## Tuning the volume per atom of Pt8Si5Ge3 (Pm) by biaxial strain in the (001) plane

Target: volume per atom of Pt8Si5Ge3 (Pm) equal to 15.342 Å³, tolerance 0.010 Å³. Variable: biaxial strain in the (001) plane. Method: PBEsol. Program: GPAW. Runs are available only at the following settings: -0.5, 0, +0.5 and +1 %.

Starting at 0 %, the result is 15.419 Å³.

As stretching a crystal usually gives it more volume, a value that is too high indicates on which side to continue. The next run uses -0.5 % and yields 15.345 Å³.

This meets the target within the tolerance, which concludes the search.